Screening films that contain selenium by minimum direct gap

We look for a minimum direct gap of 0.83 eV, within 0.06 eV, among 12 films that contain selenium. The candidates are calculated one after the other with PBE, run in the unnamed code.

Earlier calculations give the mean nearest-neighbour distance of each candidate. The table below lists these values.

| candidate | crystal structure | film | mean nearest-neighbour distance (Å) |
|---|---|---|---|
| InAgSe2(110) | I-42d | 13.1 Å | 2.6100 |
| Mg2TeSe(10-10) | – | 7 Å, Se at the surface | 2.8260 |
| SnPb3Te3Se(110) | P4/mmm | 6.4 Å | 2.9675 |
| PbSe(001) | rock salt | 9.4 Å | 3.0111 |
| NaLaSeO(11-20) | R3m | 10.0 Å | 2.4600 |
| SnPb2Te2Se(10-10) | P-3m1 | 7.8 Å | 2.9755 |
| Cd2TeSe(11-20) | R3m | 4.5 Å | 2.6549 |
| Pb5Se3S2(110) | C2/m | 12.3 Å | 2.8476 |
| MgZn3Se2S2(11-20) | P3m1 | 8.0 Å | 2.3676 |
| AlAgSe2(110) | I-42d | 4.3 Å | 2.4098 |
| ZnCdTeSe(11-20) | R3m | 19.7 Å | 2.5608 |
| Zn2Hg2TeSe2S(11-20) | R3m | 8.6 Å | 2.4800 |

Earlier results for films that contain selenium show that those with a larger mean nearest-neighbour distance mostly have a smaller minimum direct gap. We use this to guide the choice.

The first candidate is Cd2TeSe(11-20), which gives 1.91 eV.

Too high. To bring the value down, we move to a larger mean nearest-neighbour distance. The next candidate is SnPb2Te2Se(10-10) with 2.9755 Å, and it gives 0.79 eV.

SnPb2Te2Se(10-10) meets the target with 0.79 eV. The search ends after two runs.